The task is to identify, from 10 crystals of space group C2, a crystal whose maximum zone-centre phonon frequency without LO shift equals 1200 cm⁻¹ within 20 cm⁻¹. I proceed candidate by candidate, calculating the maximum zone-centre phonon frequency without LO shift with SevenNet-l3i5+D3(BJ) in SevenNet. The following table summarises the mean nearest-neighbour distance of each candidate, taken from calculations carried out earlier.

```
candidate   mean nearest-neighbour distance (Å)
YScTa2O8                                   1.96
LuYTa2O8                                   1.97
Zr6TiGeO16                                 1.97
AuAsP2S7                                   2.08
GeC3O8                                     1.41
Al3In2As5                                  2.50
Si2GePbO8                                  1.69
SnC3O8                                     1.43
TiC3O8                                     1.42
Li2TaNbO6                                  2.00
```

My choice is guided by earlier results for crystals of space group C2, in which those with a larger mean nearest-neighbour distance mostly show a lower maximum zone-centre phonon frequency without LO shift.

The first candidate is LuYTa2O8, with a maximum zone-centre phonon frequency without LO shift of 804 cm⁻¹. This is too low, so I turned to a crystal with a smaller mean nearest-neighbour distance: SnC3O8, whose mean nearest-neighbour distance is 1.43 Å. It gives 1205 cm⁻¹. This crystal is the one sought, and two runs were enough to find it.